To determine the pressure at which NaLiI6O16 (P-4) attains a band gap of 4.11 eV, within 0.03 eV, a series of HSE06+D3(BJ) calculations was carried out in the unnamed code. The atomic positions and cell shapes had been optimized beforehand with PBE. Only the settings 0, 2.5, 5 and 10 GPa can be examined, as the runs are restricted to these values.

The value obtained at 5 GPa, the starting point, is 3.97 eV. The value is too low, but the direction of the required change is not yet known. A calculation at 2.5 GPa gives 4.10 eV. This is close enough to the target of 4.11 eV, and the search ended after two runs.